Given 11 crystals that contain boron, we look for one whose density equals 5.63 g/cm³ within 0.10 g/cm³, calculating candidates one by one with r2SCAN in VASP 6.6.1.

The candidates and their known mean atomic masses:

```
candidate,structure,mean atomic mass (u)
GaBAs2,P-4m2,57.6
In3BAs4,Cm,81.9
ZrB,CsCl type,51.0
Ir2SiB2,I4/mmm,86.8
BN,Cmm2,12.4
Si2B3,P-3m1,17.7
ZrB2,Fmmm,37.6
ZrB3,Pm-3n,30.9
InB3As4,Amm2,55.9
GaB3As4,P-43m,50.2
NaBH4,P-42_1c,6.3
```

The choice is guided by a trend seen in earlier results for crystals that contain boron: a higher mean atomic mass mostly comes with a higher density.

1. The first run concerns Si2B3 and gives 3.16 g/cm³.
2. The result is below target, so a higher mean atomic mass is called for. ZrB2 has 37.6 u and comes out at 5.00 g/cm³.
3. Linear estimate from the last two points: a mean atomic mass of about 44.4 u. The closest remaining candidate is GaB3As4, at 50.2 u, which gives 5.27 g/cm³.
4. The line through the two most recent results reaches the target near a mean atomic mass of 67.0 u. We take GaBAs2 (57.6 u) and obtain 5.33 g/cm³.
5. The result falls short of the target. We therefore choose In3BAs4, whose mean atomic mass is higher (81.9 u), and obtain 5.59 g/cm³.

The condition is satisfied, and the search is complete after five runs.